The task was to determine the biaxial strain in the (001) plane that brings the in-plane stress of AlP (zinc blende) to -1.647 GPa within 0.200 GPa. I used PBE in VASP for this. Runs are possible only at the following settings: -1.6, -0.8, +0.8 and +1.6 %.

The first run, at -0.8 %, gave -1.044 GPa.

With the result too high, I relied on the fact that more stretching needs more tensile stress. That points towards -1.6 %, which gave -2.138 GPa.

The target of -1.647 GPa falls between the results for the neighbouring settings -1.6 % and -0.8 %. Since neither result is within the tolerance, no setting qualifies. The best available is -1.6 %, with -2.138 GPa, and a linear estimate between the two results gives about -1.24 %.